The question is which of 16 indium-doped crystals has a substitution energy of 6.467 eV, to within 0.300 eV. The substitution energy is calculated for one candidate at a time with MACE-MPA-0 in MACE 0.3.16.

From earlier work, the change in volume per atom of each candidate is as follows.

| candidate | crystal structure | defect | change in volume (%) |
|---|---|---|---|
| AlRu2Mo | Heusler | In-doped, cell of 32 atoms | 1.50 |
| CoSi | P2_13 | In-doped, cell of 32 atoms | 3.60 |
| CoNiSi4 | P4/nmm | In-doped, cell of 48 atoms | 1.33 |
| ZnGeO3 | R-3 | In-doped, cell of 40 atoms | 2.42 |
| GaBi | zinc blende | In-doped, cell of 32 atoms | 1.05 |
| TaSiC2 | P6_3mc | In-doped, cell of 32 atoms | 1.36 |
| Li4Mg3Cd | R-3m | In-doped, cell of 32 atoms | -1.06 |
| ZrTiPb2O6 | P4mm | In-doped, cell of 40 atoms | -0.70 |
| MgZn2S3 | R3m | In-doped, cell of 48 atoms | 0.60 |
| Hf2SiGeO8 | I-4 | In-doped, cell of 24 atoms | 2.63 |
| Zn2CdO3 | Imm2 | In-doped, cell of 30 atoms | 2.43 |
| ZnSiN2 | I-42d | In-doped, cell of 32 atoms | 1.86 |
| Y2Si2O7 | P2_1/m | In-doped, cell of 44 atoms | 2.77 |
| BeCdGe2As4 | I-4 | In-doped, cell of 40 atoms | 0.23 |
| BaMgAgGe2 | I-4m2 | In-doped, cell of 45 atoms | 1.16 |
| BaSn3S4 | Pm | In-doped, cell of 32 atoms | -0.55 |

Previous results suggest that, for indium-doped crystals, the substitution energy is mostly higher where the change in volume per atom is larger. Candidates are picked with this in mind.

First up is In-doped Li4Mg3Cd, which gives -0.706 eV.

Too low. Moving to a larger change in volume per atom, we try In-doped Y2Si2O7 (2.77 %), which gives 6.360 eV.

This crystal meets the target of 6.467 eV, so no further candidates need checking.